Problem: at which pressure does the Fermi velocity of CuSbS2 (R3m) reach 5.054 ×10⁵ m/s, within 0.020 ×10⁵ m/s? We answer this with calculations using TPSS in VASP. Before these calculations, all structures had been relaxed with r2SCAN. The allowed settings are 0, 2, 4 and 8 GPa, and no others.

The first run is at 0 GPa. It gives 4.596 ×10⁵ m/s.
A first result below the target at the outermost setting leaves only one direction open. The search therefore turns to 2 GPa and finds 4.789 ×10⁵ m/s.
A straight line through the last two runs reaches the target at about 4.7 GPa. The nearest available setting is 4 GPa. It gives 4.892 ×10⁵ m/s.
From the last two points, a straight line predicts the target at roughly 7.1 GPa. We choose 8 GPa, which is closest. The result is 5.053 ×10⁵ m/s.
This is within the tolerance. The search ends here.

The table that follows repeats each run described above. The runs are given in the order in which they were made.

| pressure (GPa) | mean Fermi velocity (×10⁵ m/s) |
|---|---|
| 0 | 4.596 |
| 2 | 4.789 |
| 4 | 4.892 |
| 8 | 5.053 |